At which biaxial strain in the (110) plane does the maximum zone-centre phonon frequency without LO shift of Ce2SiSnO8 (I-4m2) come to 805 cm⁻¹, within 2 cm⁻¹? This was determined from PBE calculations in the unnamed code. Apart from -2, -1, 0, +1 and +2 %, no settings are accessible to the runs.

At 0 %, a value of 827 cm⁻¹ is obtained. Because the value lies above the target and the direction is unknown after one run, a run at +1 % followed. It gives 816 cm⁻¹.

The linear estimate based on the last two points is about +2.0 %. Since +2 % is the nearest setting that can be used, it was run next and yields 806 cm⁻¹. That lies within the tolerance, and no further runs were needed.